### Search among crystals of three elements for a given volume per atom

Target volume per atom: 21.29 Å³, within 0.40 Å³. Candidates: 11 crystals of three elements. Calculated one by one, PBEsol, VASP. Mean atomic mass is already known for every candidate. Listed below.

| candidate | mean atomic mass (u) |
|---|---|
| Tl2SnS4 (C2/m) | 94 |
| LaAgS2 (P4/nmm) | 78 |
| GaAlN2 (Cm) | 31 |
| CSO (R3m) | 20 |
| LaAl2Si2 (P-3m1) | 50 |
| Ga2AsN (P3m1) | 57 |
| LaYF6 (R-3) | 43 |
| Mg3SnO (Pm-3m) | 42 |
| NaAg2H3 (Cmmm) | 40 |
| BeAs2C (P-4m2) | 43 |
| AgAu2Cl3 (P3m1) | 101 |

For crystals of three elements, a higher mean atomic mass mostly goes with a larger volume per atom. That is from earlier results. We use it to pick the next candidate.

First calculation, Mg3SnO: 16.35 Å³. This is below the target, so a crystal with a higher mean atomic mass is next: LaAgS2, with 78 u. It gives 22.38 Å³. The value is too high. With a lower mean atomic mass of 50 u, LaAl2Si2 is next and gives 21.26 Å³. The crystal we looked for is found. The search ends.